Goal: find the pressure at which the lattice parameter c of Al2B3P2N3 (Cm) equals 7.452 Å to within 0.010 Å. Method: SevenNet-0 calculations in SevenNet. The available settings are 0, 5, 10 and 15 GPa. Values between them cannot be run.

Starting at 5 GPa, the calculation gives 7.374 Å. At this point the result is too low. It is known that pressure usually shortens the lattice parameters. Applying this, the next setting is 0 GPa, and the run gives 7.455 Å. The run at 0 GPa gives 7.455 Å and meets the target. In total, two runs were made.